A wanted band gap among films that contain aluminium

Which of 8 films that contain aluminium has a band gap of 2.519 eV, within 0.100 eV? The band gap is calculated with PBE in VASP 6.6.1, one candidate at a time. Earlier calculations give the following values of mean nearest-neighbour distance for the candidates.

| candidate | crystal structure | film | mean nearest-neighbour distance (Å) |
|---|---|---|---|
| AlGa2P3(100) | Cmc2_1 | 5.8 Å | 2.35 |
| AlN(110) | zinc blende | 6.2 Å | 1.83 |
| Al5Ga5As6P4(11-20) | – | 10 Å, P at the surface | 2.42 |
| Al2Fe3Ni5(110) | – | 9 Å, Al at the surface | 2.50 |
| Ti3AlGaSn(001) | – | 14 Å, Sn at the surface | 2.76 |
| AlNi4Si3(100) | – | 10 Å, Al at the surface | 2.30 |
| Y2Sc4Al3N9(10-10) | – | 8 Å, Y at the surface | 2.05 |
| Al2O3(0001) | R-3c | 8.8 Å | 1.81 |

In previous results for films that contain aluminium, the band gap is mostly smaller when the mean nearest-neighbour distance is larger. That trend guides which candidate to try.

1. The first candidate is Ti3AlGaSn(001), with a band gap of 0.000 eV.
2. That is below the target, so the next candidate has a smaller mean nearest-neighbour distance: AlGa2P3(100), at 2.35 Å. It gives 1.211 eV.
3. From the last two results, a straight line meets the target at a mean nearest-neighbour distance of roughly 1.91 Å. Among those left, AlN(110) is nearest with 1.83 Å, and its result is 2.451 eV.

The result is within the tolerance. This is the crystal we were searching for.